Finding the pressure that gives HfTi2Si3 (Cmmm) a chosen mean nearest-neighbour distance

We want the pressure that brings the mean nearest-neighbour distance of HfTi2Si3 (Cmmm) to 2.5966 Å. A deviation of up to 0.0020 Å is accepted. The runs use PET-OMat-S, in UPET. We can only run the calculations at 0, 4, 8 and 12 GPa.

A first calculation at 0 GPa gives 2.6221 Å. The current value is too high. It is known that pressure usually brings the atoms closer together. This points towards 4 GPa, which gives 2.6094 Å.

A linear estimate from the last two points puts the target near 8.0 GPa. We run at 8 GPa, the closest setting on offer, and get 2.5964 Å. This is within the tolerance, so the search ends.